We search for the biaxial strain in the (001) plane that brings the minimum direct gap of HfSiO4 (I4_1/amd) to 7.1 eV, with a tolerance of 0.1 eV. Each run uses HSE06 in VASP. All structures had been relaxed beforehand with r2SCAN. The calculations can be set up for the following settings and no others: 0, +1, +2 and +3 %.

At 0 %, the first calculation yields 7.6 eV. The first result, taken at an end of the range, was too high. This leaves only one direction open. Running with +1 % gives 7.4 eV.

Still on the same side of the target, we go on to +3 %. This gives 7.1 eV. This falls within the tolerance. The search is complete after three runs.

Below, the runs described above are listed in the order they were made.

```
strain (%),minimum direct gap (eV)
0,7.6
1,7.4
3,7.1
```